We search 15 crystals that contain manganese for a maximum atomic spin moment of 4.09 μB within 0.07 μB, calculating each candidate separately with PBEsol in GPAW. Earlier calculations give the volume per atom of each candidate, listed below.

```
candidate          volume per atom (Å³)
MnMo (P4/mmm)                      13.0
MnCo2Sb (Heusler)                  13.1
Cs2MnTlH6 (Fm-3m)                  16.4
Mn2CdSi (P4/mmm)                   13.4
Li2MnSnS4 (I-42m)                  21.4
MnPd7 (Cmmm)                       14.5
MnTlF4 (P-43m)                     21.1
Mn2NiPt (Cmmm)                     13.3
MnPt5 (Cmmm)                       14.7
Mn3Zn4W (P4/mmm)                   13.3
MnAlIn2O6 (P-3m1)                  11.2
MnAu (CsCl type)                   15.6
MnGa2Co (I4/mmm)                   12.4
Sr2MnSnO6 (I4/m)                   12.0
MnZnCdSe3 (Imm2)                   24.8
```

Earlier results for crystals that contain manganese show that those with a larger volume per atom mostly have a larger maximum atomic spin moment. This guides the choice among the candidates.

For Cs2MnTlH6, the first candidate, the calculation yields 3.16 μB.

To raise the value, the next candidate is MnTlF4, with a larger volume per atom of 21.1 Å³. It gives 3.63 μB.

Since the value is too low, we move to a larger volume per atom and calculate MnZnCdSe3 (24.8 Å³), which yields 4.15 μB.

This crystal reaches the target of 4.09 μB within the tolerance, and the search stops.